Among 17 crystals of two elements, we look for one with a Debye temperature of 1143 K, to within 30 K. Each candidate is calculated in turn with PBE+D3, using GPAW.

The following table shows the mean atomic mass, which is known for every candidate.

```json
[
  {"candidate": "GaAs", "structure": "zinc blende", "mean atomic mass (u)": 72.32},
  {"candidate": "Mg2Ge", "structure": "antifluorite", "mean atomic mass (u)": 40.41},
  {"candidate": "AlAs", "structure": "wurtzite", "mean atomic mass (u)": 50.95},
  {"candidate": "Mg2Sn", "structure": "antifluorite", "mean atomic mass (u)": 55.77},
  {"candidate": "GaAs", "structure": "wurtzite", "mean atomic mass (u)": 72.32},
  {"candidate": "GaP", "structure": "R-3m", "mean atomic mass (u)": 50.35},
  {"candidate": "CaHg", "structure": "CsCl type", "mean atomic mass (u)": 120.33},
  {"candidate": "LiPb", "structure": "CsCl type", "mean atomic mass (u)": 107.07},
  {"candidate": "LaSn3", "structure": "Cu3Au type", "mean atomic mass (u)": 123.76},
  {"candidate": "CuBr", "structure": "zinc blende", "mean atomic mass (u)": 71.72},
  {"candidate": "LiHg", "structure": "CsCl type", "mean atomic mass (u)": 103.77},
  {"candidate": "Mg2Si", "structure": "antifluorite", "mean atomic mass (u)": 25.56},
  {"candidate": "MgO", "structure": "rock salt", "mean atomic mass (u)": 20.15},
  {"candidate": "BaHg", "structure": "CsCl type", "mean atomic mass (u)": 168.96},
  {"candidate": "CdSe", "structure": "wurtzite", "mean atomic mass (u)": 95.69},
  {"candidate": "SiC", "structure": "P6_3mc", "mean atomic mass (u)": 20.05},
  {"candidate": "LiBr", "structure": "zinc blende", "mean atomic mass (u)": 43.42}
]
```

In earlier results for crystals of two elements, the mean atomic mass and the Debye temperature mostly move in opposite directions: a higher mean atomic mass tends to come with a lower Debye temperature. This informs which candidate we take. Our first choice is AlAs. The result is 379 K. Too low. The next candidate, SiC, has a lower mean atomic mass of 20.05 u and gives 1150 K. This is the crystal we were looking for, and the search ends here.